**Screening crystals that contain potassium for a specified refractive index**

The aim is to find, among 15 crystals that contain potassium, one with a refractive index of 1.66, within 0.04. Candidates are calculated one by one with r2SCAN+D3(BJ)-ATM in the unnamed plane-wave code. The table lists the minimum direct gap of every candidate, taken from earlier calculations.

\begin{tabular}{lr}
\hline
candidate & minimum direct gap (eV) \\
\hline
KMgF3 (cubic perovskite) & 8.690 \\
KNaNb2O6 (R3m) & 2.733 \\
CsKNb2O6 (R3m) & 3.199 \\
RbKNb2O6 (R3m) & 2.836 \\
KF (rock salt) & 6.989 \\
K3TaO8 (I-42m) & 4.146 \\
K2Al2Sb2O7 (P-3m1) & 4.033 \\
KNbO3 (R3m) & 3.599 \\
K2TaNbO6 (Fm-3m) & 2.256 \\
KNbO3 (P4mm) & 2.905 \\
KBrO3 (R3m) & 4.119 \\
K5CuSb2 (R-3m) & 1.526 \\
KLiNb2O6 (R3m) & 3.006 \\
K2S3 (Cmc2\_1) & 1.654 \\
KTaO3 (cubic perovskite) & 3.275 \\
\hline
\end{tabular}

Earlier results for crystals that contain potassium show that those with a larger minimum direct gap mostly have a lower refractive index. This guides the choice. For KLiNb2O6, the first candidate, the refractive index comes out as 2.16. Since the value is above the target, a candidate with a larger minimum direct gap follows: KF, at 6.989 eV. Result: 1.39. This is too low, so the next candidate has a smaller minimum direct gap: K3TaO8, with 4.146 eV. It gives 1.62. K3TaO8 gives 1.62, which meets the target of 1.66. The search took three runs.